### Films with (110) faces: picking a crystal by its ionisation energy

The task is to find, among 14 films with (110) faces, one with an ionisation energy of 4.613 eV, to within 0.070 eV. Each candidate needs its own r2SCAN calculation in VASP. The structures come from an earlier relaxation with PBE, not with the method used here.

Earlier calculations give the band gap for every candidate. We collect these values in the following table.

```
candidate	crystal structure	film	band gap (eV)
In2SbP(110)	–	9 Å, P at the surface	0.7
TiNiSi(110)	half-Heusler	3.9 Å	0.2
K2IBr(110)	P4/mmm	14.8 Å	4.0
BaCl2(110)	fluorite	12.9 Å	5.5
GaP(110)	zinc blende	7.8 Å	1.6
CdSiAs2(110)	I-42d	6.3 Å	0.6
CuInS2(110)	I-42d	7.9 Å	0.9
PtSnSe4(110)	Imma	8.2 Å	0.5
Ba2CaMoO6(110)	Fm-3m	9.0 Å	2.2
AlP(110)	zinc blende	11.7 Å	1.6
KBH4(110)	F-43m	4.7 Å	6.3
V2Mn2O7(110)	C2/m	15.3 Å	0.8
Pb2SeS(110)	P4/mmm	12.2 Å	1.5
NaAgSe(110)	–	10 Å, Ag at the surface	0.9
```

Earlier results for films with (110) faces show that a larger band gap mostly goes with a higher ionisation energy. We use this to choose the next candidate.

The search begins with KBH4(110). The calculation yields an ionisation energy of 7.034 eV.

To bring the value down, you take TiNiSi(110), with a smaller band gap (0.2 eV), and obtain 4.156 eV.

The value is too low. Next is Pb2SeS(110), whose band gap of 1.5 eV is larger, and the result is 4.662 eV.

The value is close enough to 4.613 eV, so this crystal is the answer.